### Bi2Te3 (tetradymite): density as a function of pressure

The question is at which pressure the density of Bi2Te3 (tetradymite) reaches 8.4 g/cm³, within 0.1 g/cm³. Calculations with PBE+D3(BJ) in the unnamed code answer it. The permitted settings are -1, 0, 3 and 7 GPa. Runs at other settings are not possible.

The search starts at 0 GPa. The value there is 7.9 g/cm³.

The value so far is too low. It is known that pressure raises the density. The next setting is chosen on the side this points to. That setting is 3 GPa. It gives 8.4 g/cm³. This lies within the tolerance, and the search ends.